We seek the biaxial strain in the (110) plane at which GaP (zinc blende) attains a minimum direct gap of 1.69 eV to within 0.01 eV, determining it through LDA calculations in Elk. Before these calculations, all structures were relaxed using PBEsol. Only the settings -0.5, 0, +0.5 and +1 % are accessible to the calculations, which restricts the comparison to these points.

The first run, at +1 %, gives 1.45 eV. A value that is too low at the very end of the range leaves only the settings on one side to be tried, and the search accordingly moved to 0 %, where the result was 1.66 eV. The last step went in the right direction but not far enough, so the next run is made further on, at -0.5 %, giving 1.69 eV. Since this meets the target of 1.69 eV within the tolerance, the search ended here, having required three runs in all.